Target: a density of 7.72 g/cm³, within 0.01 g/cm³, for NbPt3Se2S6 (P2/m). Setting varied: biaxial strain in the (100) plane. Method: PBE+D3(BJ) in GPAW. Calculations are available only at -3, -2, -1 and 0 %.

The search starts at -1 %, which gives 7.66 g/cm³. The current value is too low, and stretching a crystal usually lowers its density. This points to -2 % as the next setting. It gives 7.72 g/cm³. The result lies close enough to 7.72 g/cm³, within the tolerance, and the search is complete.